The task is to find the strain along [010] under uniaxial stress that brings the uniaxial stress of Cu3SeC (Amm2) to -0.39 GPa within 0.07 GPa. I use PBE in VASP for each run. The settings available to me are -1.6, -0.8, +0.8 and +1.6 %, and nothing in between.

The first run, at +0.8 %, gives 0.37 GPa. With the value too high, I use the fact that more stretching needs more tensile stress and pick -1.6 % next. This gives -0.65 GPa.

I draw a straight line through the last two results. It meets the target near -0.99 %, so I run at -0.8 %, the closest setting, and get -0.35 GPa. I am now within the tolerance of the target and stop after three runs.

Here is the full list of runs, kept in the order I ran them.

| strain (%) | uniaxial stress (GPa) |
|---|---|
| 0.8 | 0.37 |
| -1.6 | -0.65 |
| -0.8 | -0.35 |